Search over biaxial strain in the (001) plane for a target volume per atom of ScTaO4 (P2_1/c)

Calculations with PBE in VASP were used to find at which biaxial strain in the (001) plane the volume per atom of ScTaO4 (P2_1/c) came to 11.60 Å³, within 0.02 Å³. Only -3.6, -2.4, -1.2 and 0 % were available as settings for the runs.

A first run was made at 0 %, giving 12.01 Å³. The value so far was too high. Since stretching a crystal usually gives it more volume, the next run used -2.4 %, which gave 11.71 Å³.

A straight line through the last two runs reached the target at about -3.3 %. The nearest available setting was -3.6 %, which gave 11.59 Å³. Since this lay within the tolerance, the search was complete.